Calculations with PBE in the unnamed plane-wave code were made for one candidate after another, to find among 11 crystals of space group P6/mmm one with a density of 2.819 g/cm³ within 0.200 g/cm³. The table below gave the known mean atomic mass of each candidate.

```
candidate	mean atomic mass (u)
SrC8	20
CsSn2	123
Si8N	27
ZrH5	16
ScAl3As4	53
ZnCd2Se3	88
RbAl2O3	31
K2TaO3	51
BeTe	68
PdB3	35
Nb5O	80
```

In earlier results for crystals of space group P6/mmm, those with a higher mean atomic mass had mostly shown a higher density. The candidates were selected on this basis.

1. Calculation began with RbAl2O3, whose density came out at 4.223 g/cm³.
2. The value lay above the target. ZrH5, with a lower mean atomic mass of 16 u, was calculated next and gave 2.133 g/cm³.
3. A linear estimate through the last two results suggested a mean atomic mass near 21 u. The nearest remaining candidate, SrC8 at 20 u, yielded 2.888 g/cm³.

This crystal was the one sought, and no further candidates were examined.